### Which strain along [1-100] under uniaxial stress gives HfTeSe (P3m1) the wanted uniaxial stress

To find the strain along [1-100] under uniaxial stress that gives HfTeSe (P3m1) a uniaxial stress of −2.3 GPa within 0.2 GPa, I ran PBE+D3(BJ) calculations in VASP. Settings other than -3, -1.5, +1.5 and +3 % cannot be run.

I started at −1.5 %, which gives −1.2 GPa. The value so far is too high. Since more stretching needs more tensile stress, the next run was −3 %, which gave −2.4 GPa.

This meets the target of −2.3 GPa within the tolerance, and the search stops after two runs. Between the runs, interpolation gives −2.3 GPa at about −2.88 %.